### Target band gap for Mo4Te3Se5 (Pm): search over biaxial strain in the (001) plane

The biaxial strain in the (001) plane is sought at which Mo4Te3Se5 (Pm) has a band gap of 0.920 eV, to within 0.009 eV. The band gap is calculated with r2SCAN+D3(BJ)-ATM using the unnamed code. Calculations are available only at the following settings: -1.5, -1, -0.5 and 0 %.

Run 1 is made at -0.5 % and gives 0.944 eV. This is above the target, and a single run does not show which way to go, so a second run is made at 0 %. It gives 0.899 eV. The target of 0.920 eV falls between the results for -0.5 % and 0 %, which are neighbouring settings. Both results miss it by more than the tolerance. The nearest is 0 %, which gives 0.899 eV. On a straight line between the two, the target corresponds to roughly -0.23 %.